In this exercise we ask at which biaxial strain in the (0001) plane the volume per atom of AlIn3O6 (R3) reaches 11.75 Å³, within 0.02 Å³. We answer the question with PET-OMat-S calculations in UPET 0.3.1. Keep in mind that runs are available only at -1.6, -0.8, 0, +0.8 and +1.6 %, so the answer has to be one of these values.

As a starting point we take +0.8 %, and the result is 12.08 Å³. Our current result is too high, and we know that stretching a crystal usually gives it more volume. This tells us which side of the range to search, and the next run, with 0 %, gives 11.97 Å³. A straight line through the last two runs reaches the target at about -1.60 %. The nearest available setting is -1.6 %, and it gives 11.76 Å³. This result is within the tolerance, which completes the search.